Adjustment of biaxial strain in the (100) plane to reach a target minimum optical phonon frequency in CuBSe2 (I-42d)

Calculations with PET-OMat-S in UPET 0.3.1 are used to find the biaxial strain in the (100) plane at which the minimum optical phonon frequency of CuBSe2 (I-42d) comes to 70.5 cm⁻¹, to within 1.0 cm⁻¹. Calculations are available only at -4.5, -3, -1.5 and 0 %.

Starting at -3 %, the calculation gives 55.4 cm⁻¹. The value lies below the target, but with only one point the direction in which to proceed is undetermined. A run at -1.5 % gives 62.8 cm⁻¹. The last two results, joined by a straight line, point to about +0.1 %. The nearest available setting is used, at 0 %, and gives 70.4 cm⁻¹. This is within the tolerance of the target, and the search ends here.